At which biaxial strain in the (10-10) plane does the band gap of AlH3 (R-3c) reach 2.60 eV, within 0.01 eV? We answer this with calculations using PBEsol in FLEUR MaX-R8.1. The calculations can be done only at -2.25, -1.5, -0.75 and 0 %.

We start at 0 %. The result is 2.38 eV. The first run sits at one end of the available settings. Its value is too low. Settings on one side remain to be tried. Next comes -1.5 %, with a result of 2.53 eV.

The last two runs give a linear estimate of about -2.20 %. The nearest available setting is -2.25 %. There we get 2.60 eV. This value is close enough to the target. No further runs are needed.